The question for Al4Sb3As (Cmmm) is at which pressure its volume per atom reaches 19.3 Å³, within 0.1 Å³. We answer it with r2SCAN calculations in VASP. It is worth keeping in mind that the runs are limited to a fixed set of settings, namely 0, 2, 4 and 6 GPa.

The first run, at 0 GPa, gives 20.9 Å³. Our current result is too high. We know from physics that pressure lowers the volume per atom. This points to 4 GPa as the next setting, and the calculation gives 19.8 Å³. A straight line through the last two runs reaches the target at about 5.8 GPa. The nearest setting available is 6 GPa, which gives 19.3 Å³. At 6 GPa the result is 19.3 Å³, which meets the target of 19.3 Å³ after three runs.